## Finding a prescribed maximum gap near the Fermi level within point defects in crystals that contain gallium

We look among 17 point defects in crystals that contain gallium for one with a maximum gap near the Fermi level of 1.92 eV, within 0.10 eV. The candidates are calculated one after the other with r2SCAN+rVV10, using the unnamed plane-wave code.

Previous calculations provide the distance to the site's neighbours of each candidate, and the table below gathers them together.

```json
[
  {"candidate": "Ga3InN4", "crystal structure": "P6_3mc", "defect": "Ge-doped, cell of 32 atoms", "mean distance to neighbours (Å)": 1.9069},
  {"candidate": "AlGa3P4", "crystal structure": "P-43m", "defect": "Ni-doped, cell of 32 atoms", "mean distance to neighbours (Å)": 2.2587},
  {"candidate": "Ga4CdO7", "crystal structure": "C2/c", "defect": "Si-doped, cell of 24 atoms", "mean distance to neighbours (Å)": 1.6491},
  {"candidate": "AgGaS2", "crystal structure": "I-42d", "defect": "Pb-doped, cell of 64 atoms", "mean distance to neighbours (Å)": 2.6484},
  {"candidate": "ZnGa2SiAs4", "crystal structure": "I-42m", "defect": "In-doped, cell of 40 atoms", "mean distance to neighbours (Å)": 2.5903},
  {"candidate": "Ga3In4AsP6", "crystal structure": "Cm", "defect": "Sn-doped, cell of 28 atoms", "mean distance to neighbours (Å)": 2.6699},
  {"candidate": "GaSb", "crystal structure": "zinc blende", "defect": "Be-doped, cell of 32 atoms", "mean distance to neighbours (Å)": 2.4584},
  {"candidate": "GaP", "crystal structure": "zinc blende", "defect": "Sb-doped, cell of 54 atoms", "mean distance to neighbours (Å)": 2.5373},
  {"candidate": "GaCuO2", "crystal structure": "Pna2_1", "defect": "Pb-doped, cell of 32 atoms", "mean distance to neighbours (Å)": 2.6115},
  {"candidate": "Ga3InTeSe3", "crystal structure": "P3m1", "defect": "Si-doped, cell of 32 atoms", "mean distance to neighbours (Å)": 2.3944},
  {"candidate": "MgGa2O4", "crystal structure": "Imma", "defect": "Zn-doped, cell of 56 atoms", "mean distance to neighbours (Å)": 1.9470},
  {"candidate": "GaBO3", "crystal structure": "R-3c", "defect": "Si-doped, cell of 40 atoms", "mean distance to neighbours (Å)": 1.6696},
  {"candidate": "Ga3In2As5", "crystal structure": "R3m", "defect": "Si-doped, cell of 30 atoms", "mean distance to neighbours (Å)": 2.3847},
  {"candidate": "GaAlAs2", "crystal structure": "Cm", "defect": "Zn-doped, cell of 36 atoms", "mean distance to neighbours (Å)": 2.4344},
  {"candidate": "GaN", "crystal structure": "wurtzite", "defect": "Fe-doped, cell of 48 atoms", "mean distance to neighbours (Å)": 1.9627},
  {"candidate": "GaCuSe2", "crystal structure": "I-42d", "defect": "Nb-doped, cell of 40 atoms", "mean distance to neighbours (Å)": 2.4892},
  {"candidate": "Ga2In2TeSe3", "crystal structure": "Cm", "defect": "Br-doped, +1% biaxial strain in the (100) plane, cell of 32 atoms", "mean distance to neighbours (Å)": 2.7909}
]
```

The choice is guided by earlier results for point defects in crystals that contain gallium, in which those with a larger distance to the site's neighbours mostly have a smaller maximum gap near the Fermi level.

1. We start with Sb-doped GaP. Its maximum gap near the Fermi level is 1.67 eV.
2. Since the value falls short of the target, the next candidate should have a smaller distance to the site's neighbours. This is Zn-doped GaAlAs2, at 2.4344 Å, which yields 1.61 eV.
3. The result for Zn-doped GaAlAs2 moved away from the target, against the rule of thumb, so distance to the site's neighbours is not all that counts. The search goes on. As the result lies below the target, the next choice is Si-doped Ga3InTeSe3, with a smaller distance to the site's neighbours of 2.3944 Å. It gives 0.55 eV.
4. This goes against the rule of thumb: Si-doped Ga3InTeSe3 lies further from the target than before. Distance to the site's neighbours is therefore not all that matters, and we carry on. Since the value falls short of the target, the next candidate should have a smaller distance to the site's neighbours. This is Zn-doped MgGa2O4, at 1.9470 Å, which yields 3.30 eV.
5. Assuming a straight line through the last two results gives an estimated distance to the site's neighbours of 2.1715 Å. Of the candidates still open, Ni-doped AlGa3P4, with 2.2587 Å, is closest. It gives 1.03 eV.
6. The result is below the target. We therefore move to a smaller distance to the site's neighbours and take Fe-doped GaN (1.9627 Å), which gives 1.94 eV.

At 1.94 eV, the result for Fe-doped GaN is close enough to 1.92 eV, and six runs were needed to find it.